Shear modulus of crystals that contain aluminium: search for a target value

This section searches 10 crystals that contain aluminium for a shear modulus of 24 GPa, within 3 GPa. Calculations are done individually with UPET 0.3.1, using PET-OMAD-S. Values of volume per atom for each candidate, from earlier calculations, are listed below.

```
candidate	volume per atom (Å³)
AlGa2InSb2As2 (Cm)	27.0
Al3NiRhRu (P4mm)	12.7
Al2BP3 (P3m1)	17.4
InAlSb2 (I-42d)	31.7
NbAlO4 (C2/c)	9.4
Al5Cd (P2/m)	17.2
Al6AsP2N3 (P31m)	15.3
Y6AlGaN8 (C2/m)	12.9
Al3InN4 (I4/mmm)	9.5
Y2AlInN4 (P3m1)	15.4
```

Earlier results show that shear moduli of crystals that contain aluminium mostly fall as their volumes per atom rise. The choice of candidates follows this.

For NbAlO4, the first candidate, the calculated shear modulus is 97 GPa. Above target. Next is Al2BP3, with a larger volume per atom (17.4 Å³). Result: 52 GPa. Since the value is above the target, AlGa2InSb2As2 is chosen next for its larger volume per atom of 27.0 Å³. It yields 28 GPa. Too high. Moving to a larger volume per atom, the next run is InAlSb2 (volume per atom 31.7 Å³), with a result of 23 GPa. The result matches the target, which identifies this crystal as the one sought and ends the search.